# Selecting among crystals that contain germanium by maximum zone-centre phonon frequency without LO shift

Among 10 crystals that contain germanium, we searched for one with a maximum zone-centre phonon frequency without LO shift of 154.1 cm⁻¹, within 9.0 cm⁻¹, calculating the maximum zone-centre phonon frequency without LO shift with LDA in CP2K 2026.2 for one candidate at a time. Earlier calculations had provided the bulk modulus for every candidate, as summarised in the following table.

| candidate | bulk modulus (GPa) |
|---|---|
| GeSnS2 (Pm) | 47.0 |
| Ge3C (P-4m2) | 115.2 |
| GeSnTeSe (R3m) | 45.8 |
| GeBi2Se4 (R3m) | 39.7 |
| GeSnSeS (P3m1) | 32.3 |
| SiGe2Pb (P-4m2) | 62.1 |
| ScInGeTe4 (R3m) | 39.8 |
| GeBi2I2 (R-3m) | 29.7 |
| Cr3Ge2 (P-6m2) | 211.4 |
| GeSn2Se6 (P-31m) | 38.4 |

Earlier results for crystals that contain germanium showed that those with a higher bulk modulus mostly had a higher maximum zone-centre phonon frequency without LO shift. This trend guided the choice of candidates. We began with SiGe2Pb, which gave 365.9 cm⁻¹. Since the value exceeded the target, the next candidate was chosen with a lower bulk modulus. The calculation for GeBi2I2 (29.7 GPa) yielded 151.9 cm⁻¹. This value fell within the tolerance, so the crystal was accepted and the search was concluded.